Using VASP 6.6.1 with PBEsol, 8 crystals of space group P6_3mc are screened one at a time for a mean nearest-neighbour distance of 2.446 Å, within 0.020 Å.

For guidance, the table gives the already known mean atomic mass of every candidate.

```json
[
  {"candidate": "CaGaAsO", "mean atomic mass (u)": 50.18},
  {"candidate": "Li2SeS", "mean atomic mass (u)": 31.23},
  {"candidate": "LiFeSe2", "mean atomic mass (u)": 55.18},
  {"candidate": "LiAlPCl", "mean atomic mass (u)": 25.09},
  {"candidate": "VSiC2", "mean atomic mass (u)": 25.76},
  {"candidate": "LaAuGe", "mean atomic mass (u)": 136.17},
  {"candidate": "ScAuGe", "mean atomic mass (u)": 104.85},
  {"candidate": "BaNiO3", "mean atomic mass (u)": 48.80}
]
```

Among crystals of space group P6_3mc, a higher mean atomic mass has mostly gone with a larger mean nearest-neighbour distance in earlier results, and the search uses this as a guide. A first calculation for LaAuGe returns 2.779 Å. The value is above target. A lower mean atomic mass should help, so ScAuGe (mean atomic mass 104.85 u) was run next and gives 2.659 Å. Drawing a straight line through the last two points places the target near a mean atomic mass of 49.26 u. BaNiO3 (48.80 u) is nearest among those left and gives 2.056 Å. Too low. Moving to a higher mean atomic mass, the next candidate is LiFeSe2 (55.18 u), which gives 2.458 Å. This is the crystal the search was looking for, so it ends here.